**Which of the crystals of three elements has the maximum atomic spin moment we want**

Out of 8 crystals of three elements, which one has a maximum atomic spin moment of 0.42 μB, within 0.07 μB? We calculate maximum atomic spin moment one candidate at a time with PW91 in SIESTA.

From earlier calculations we already know the density of states near the Fermi level for every candidate. The table lists them.

\begin{tabular}{lr}
\hline
candidate & DOS within 0.2 eV of the Fermi level (states/eV per atom) \\
\hline
TaCrN2 (Imm2) & 0.526 \\
TaVO4 (Cmmm) & 0.521 \\
Ba2CuS3 (P-6) & 0.725 \\
VPF (Cmmm) & 0.668 \\
CdCu3O4 (P3m1) & 1.050 \\
InCoO3 (P6\_3/mmc) & 0.621 \\
CaMnBi2 (P4/nmm) & 0.695 \\
Al2CoRh (C2/m) & 0.723 \\
\hline
\end{tabular}

In crystals of three elements, the trend from earlier results is that the maximum atomic spin moment is mostly smaller where the density of states near the Fermi level is higher. We'll let that guide the choice.

We start with Ba2CuS3, and its maximum atomic spin moment comes out at 0.28 μB.

This is too low. A crystal with a lower density of states near the Fermi level is next. This is CaMnBi2, with a density of states near the Fermi level of 0.695 states/eV per atom. It gives 4.06 μB.

Since the result is above the target, we pick Al2CoRh with its higher density of states near the Fermi level of 0.723 states/eV per atom. That gives 0.88 μB.

If you put the results so far next to the rule that guided the search, the window for density of states near the Fermi level is 0.723 states/eV per atom to 0.725 states/eV per atom. That's where the crystal we're after should be. The trouble is that none of the remaining candidates lands there. Our nearest result is for Ba2CuS3: 0.28 μB.